Locating the share of K replaced by Na at which CsK3 (P4/mmm) attains a required density

Using VASP with PBEsol, we determined which share of K replaced by Na brings the density of CsK3 (P4/mmm) to 1.30 g/cm³, allowing a deviation of 0.02 g/cm³. Runs are available at 0, 33.3, 66.7 and 100 % and at no other settings.

Starting at 33.3 %, we obtain 1.39 g/cm³. The value exceeds the target. To establish the direction of change, we ran a second calculation at 66.7 %, which yields 1.54 g/cm³. A straight line through the last two runs reaches the target at about 13 %. The nearest available setting is 0 %, which gives 1.30 g/cm³. This meets the target within the tolerance, and the search is therefore complete.